The question here is the thickness of a film with (100) faces at which the minimum direct gap of Cd4HgTe5 (I-4) comes to 1.06 eV, within 0.06 eV. It is answered by calculations with RPBE in GPAW 26.7.0. The geometries come from an earlier relaxation with PBEsol. Calculations can be done at 5.1, 10.3, 15.4 and 20.5 Å and at no other setting.

Starting at 15.4 Å, the result is 0.84 eV.

This is too low, and one run does not show which way to go, so a second run is made at 5.1 Å. It gives 1.93 eV.

With the target between the values at 5.1 Å and 15.4 Å, the setting 10.3 Å is chosen next. It gives 1.09 eV.

The result lies close enough to 1.06 eV, so the search stops after three runs.